# Net spin moment per atom of crystals that contain gadolinium: locating a target value

Which of the 10 crystals that contain gadolinium has a net spin moment per atom of 1.8 μB, within 0.1 μB, is found by calculating candidates in turn with r2SCAN in the unnamed code. Earlier calculations give the volume per atom for each candidate, as listed below.

| candidate | structure | volume per atom (Å³) |
|---|---|---|
| GdNiSb | half-Heusler | 21.6 |
| Gd3YSc4O12 | Pm | 12.4 |
| Gd3GaO6 | Cm | 15.0 |
| GdYCuO4 | Cmcm | 12.5 |
| NaGdO2 | I4_1/amd | 14.2 |
| GdB3C3 | R3m | 10.0 |
| GdY3Sc4O12 | Pm | 12.3 |
| GdPtBi | half-Heusler | 25.6 |
| Gd2GaAu2P | P-6m2 | 21.3 |
| GdCd | CsCl type | 26.6 |

Among crystals that contain gadolinium, a larger volume per atom has mostly gone with a larger net spin moment per atom in earlier results. The search uses this as a guide.

GdNiSb is calculated first and gives 2.3 μB. Since the value exceeds the target, we move to a smaller volume per atom and take Gd2GaAu2P, whose volume per atom is 21.3 Å³. The result is 2.4 μB. For Gd2GaAu2P, the value moved away from the target. This shows that the volume per atom is not the only factor. We continue. Since the value exceeds the target, we move to a smaller volume per atom and take Gd3GaO6, whose volume per atom is 15.0 Å³. The result is 2.1 μB. To lower the result, GdYCuO4 is taken next, with a smaller volume per atom of 12.5 Å³. It gives 1.0 μB. Fitting a straight line to the last two results gives a volume per atom of roughly 14.3 Å³. Of those left, NaGdO2 (14.2 Å³) is nearest, and its value is 1.8 μB. The tolerance is met, and the search ends with this crystal.